This search looks for a crystal with an elastic constant C12 of 34.16 GPa, within 0.90 GPa, among 9 crystals of four elements. Each candidate is calculated separately with optB88-vdW as implemented in CP2K. For each candidate, the formation energy from earlier calculations is given in the following table.

| candidate | formation energy (eV/atom) |
|---|---|
| AlGaInSb3 (P3m1) | -0.1727 |
| AlInSbAs (P3m1) | -0.2627 |
| WSnSe2S2 (P3m1) | -0.3386 |
| Zn3HgSeS3 (P3m1) | -0.7164 |
| NbWMo2S8 (P-6m2) | -1.1452 |
| BiSbTeSe2 (R3m) | -0.2442 |
| SnPbTeS (P4/mmm) | -0.4196 |
| WMoTe2Se2 (P-6m2) | -0.3331 |
| WMoSe2S2 (P3m1) | -0.8403 |

For crystals of four elements, earlier results indicate that the elastic constant C12 is mostly lower where the formation energy is higher. This trend is used to select the next candidate.

Starting with AlGaInSb3, the calculated elastic constant C12 is 26.28 GPa. With the value too low, the next choice is SnPbTeS, whose formation energy of -0.4196 eV/atom is lower. The calculation gives 41.93 GPa. From the last two results, a linear estimate locates the target at a formation energy of about -0.2970 eV/atom. AlInSbAs, at -0.2627 eV/atom, is the closest candidate left and gives 34.18 GPa. This meets the target within the tolerance, and the crystal sought is thus identified.